# Selection from crystals of two elements for a given mean nearest-neighbour distance

Which of 15 crystals of two elements has a mean nearest-neighbour distance of 2.5703 Å, within 0.0300 Å? Mean nearest-neighbour distance is calculated one candidate at a time with LDA in VASP.

Mean atomic mass is known for all candidates and listed here:

| candidate | structure | mean atomic mass (u) |
|---|---|---|
| Ni2Ru | Amm2 | 72.8 |
| Si3C | C2/m | 24.1 |
| VO2 | I4_1/amd | 27.6 |
| TaN | NiAs type | 97.5 |
| CrSb2 | Pnnm | 98.5 |
| WSe2 | P6_3mc | 113.9 |
| SiGe7 | Pmm2 | 67.1 |
| BaPb3 | R-3m | 189.7 |
| RhIr | P4/mmm | 147.6 |
| CuH2 | rutile | 21.9 |
| Cu2Ge | Pnma | 66.6 |
| Cu3Pd | I4/mmm | 74.3 |
| MnRh | P4/mmm | 78.9 |
| ZnTe | zinc blende | 96.5 |
| Ru8W | I4/mmm | 110.3 |

Earlier results for crystals of two elements show that those with a higher mean atomic mass mostly have a larger mean nearest-neighbour distance. This guides the choice. The first candidate, SiGe7, gives 2.4185 Å. The result is too low, so MnRh follows, its mean atomic mass higher at 78.9 u. Result 2.5513 Å. 2.5513 Å for MnRh meets the target of 2.5703 Å, after two runs.